I am searching 15 crystals that contain bismuth for a formation energy of −2.5572 eV/atom, within 0.1000 eV/atom, calculating one candidate at a time with PBEsol in VASP. From earlier calculations I already have the mean nearest-neighbour distance of each candidate:

| candidate | structure | mean nearest-neighbour distance (Å) |
|---|---|---|
| LaAl2BiO6 | P-3m1 | 1.962 |
| Nb4Bi2SbAs | Pc | 2.697 |
| Ga2In2Bi3P | Pmm2 | 2.618 |
| YBiSbBrO4 | I4/mmm | 2.318 |
| AgAuSn6Bi2 | P2 | 2.874 |
| AuRhBi4 | I422 | 2.975 |
| Mg3BiSb | C2/m | 2.898 |
| TaNb3Bi2P2 | Pmm2 | 2.640 |
| BaTa2Bi2O9 | I4/mmm | 2.114 |
| Al5BiSb4 | R3m | 2.677 |
| NbAg2BiO6 | R3 | 2.076 |
| SiBi7 | Pm-3m | 3.161 |
| InBiP2 | Cm | 2.603 |
| CaZn2BiP | Pmmm | 2.604 |
| LaScAlBiO6 | P4/n | 2.022 |

I go by a trend among crystals that contain bismuth: a larger mean nearest-neighbour distance usually comes with a higher formation energy.

I started with Nb4Bi2SbAs and got −0.0780 eV/atom. That is too high, so next is a crystal with a smaller mean nearest-neighbour distance: LaAl2BiO6, at 1.962 Å. It gives −2.5909 eV/atom. Close enough to −2.5572 eV/atom. This is the one.